Calculations with PBEsol in VASP 6.6.1 are used to find the biaxial strain in the (001) plane at which Co3Cu3Pt2 (P4mm) has a volume per atom of 11.97 Å³, within 0.01 Å³. The available settings are limited to -3, -2, -1 and 0 %.

The initial calculation is performed at 0 % and yields 12.06 Å³. Because stretching a crystal usually gives it more volume, and the value so far is too high, the search was moved to -1 %. A value of 11.97 Å³ was found. The result is close enough to 11.97 Å³, so the search is ended. In total, two runs were made.